The strain along a shortest lattice vector under uniaxial stress is varied until the minimum direct gap of Mo2Se3S (single layer), calculated with PBE in GPAW, lies within 0.01 eV of 1.48 eV. The choice is limited to 0, +1, +2 and +4 %, since runs are possible only there.

At +1 %, the first run gives 1.44 eV.

The result lies below the target, and one run cannot tell which way to move. Trying +4 % gives 1.32 eV.

A straight line through the last two runs reaches the target at about 0.0 %. The nearest available setting, 0 %, gives 1.48 eV.

This meets the target of 1.48 eV within the tolerance after three runs.